## Working out the pressure needed for a given effective electron mass in AgCNO (P2_1/m)

We used VASP 6.6.1 with r2SCAN+D3(BJ) to work out which pressure gave AgCNO (P2_1/m) an effective electron mass of 1.452 mₑ, allowing 0.007 mₑ either way. Only the settings 0, 1.5, 3 and 4.5 GPa are admissible for the calculations.

To begin with we ran at 0 GPa, and the result was 1.590 mₑ.

That first run, at the outermost setting, gave a value that was too high. Nothing lay past it, so we went the other way to 3 GPa, and the result was 1.491 mₑ.

The linear estimate from the last two runs put the target at about 4.2 GPa, so we went to 4.5 GPa, the nearest available setting. That gave 1.454 mₑ.

That landed within the tolerance, which ended the search.